Searching crystals that contain scandium for a target formation energy

We searched 13 crystals that contain scandium for one with a formation energy of −1.97 eV/atom, within 0.10 eV/atom. Each candidate was calculated in turn with PBEsol in SIESTA 5.4.2. Below, the candidates are listed with their known mean atomic mass.

| candidate | mean atomic mass (u) |
|---|---|
| Sc3AlGa4O12 (R3) | 31.64 |
| ScGaO3 (R32) | 32.54 |
| ScInO3 (P6_3/mmc) | 41.55 |
| ScGaCu2S4 (I-42m) | 46.25 |
| ScVInC (P-6m2) | 55.68 |
| BaScSiH (P-6m2) | 52.84 |
| KScZr2O6 (Amm2) | 36.25 |
| Y2ScAlN4 (R3m) | 38.22 |
| YScAl2O6 (I-42m) | 28.38 |
| Y2Sc4GaN7 (I4mm) | 37.53 |
| LaSc4InN6 (C2/m) | 43.13 |
| LaScAl2O6 (I-42m) | 33.38 |
| ScAlGa2P4 (I2_12_12_1) | 41.91 |

Earlier results for crystals that contain scandium show that those with a higher mean atomic mass mostly have a higher formation energy. We used this to guide the choice.

For ScGaCu2S4, the first candidate, the formation energy is −0.96 eV/atom.

To lower the result, we chose Y2ScAlN4, whose mean atomic mass is lower (38.22 u). This gives −1.87 eV/atom.

Its value matches −1.97 eV/atom within the tolerance, so this crystal is the one we looked for.